For LiF (rock salt), I need the pressure that brings the change in volume per atom to -10.203 %, within 0.400 %. The runs use WC in GPAW 26.7.0. The available settings are 2.5, 5, 7.5 and 10 GPa, and nothing in between.

Starting point 2.5 GPa. Result: -3.141 %. Since the first run sat at an extreme setting and gave too high a value, only one direction is left to search. The next run used 5 GPa. It gave -5.812 %. Drawing a straight line through the last two results, I expect the target at about 9.1 GPa. At 10 GPa, the nearest setting, the result is -10.307 %. This result is within the tolerance, so no further runs are needed.